## The mean nearest-neighbour distance of SiO2 (P6_222) as a function of biaxial strain in the (0001) plane: locating a target value

We want to find the biaxial strain in the (0001) plane at which SiO2 (P6_222) has a mean nearest-neighbour distance of 1.6328 Å, to within 0.0006 Å. The calculations are done with Tersoff in LAMMPS 22 Jul 2025. No settings other than -2.4, -1.2, 0, +1.2 and +2.4 % can be used for a run.

At +1.2 %, the first calculation gives 1.6410 Å. Known from physics: stretching a crystal usually moves its atoms apart. With the current value too high, the search moves to -1.2 % and obtains 1.6350 Å. A straight line through the last two runs reaches the target at about -2.1 %. The nearest available setting is -2.4 %, which gives 1.6324 Å. The search ends at -2.4 %: the value 1.6324 Å meets the target of 1.6328 Å, after three runs.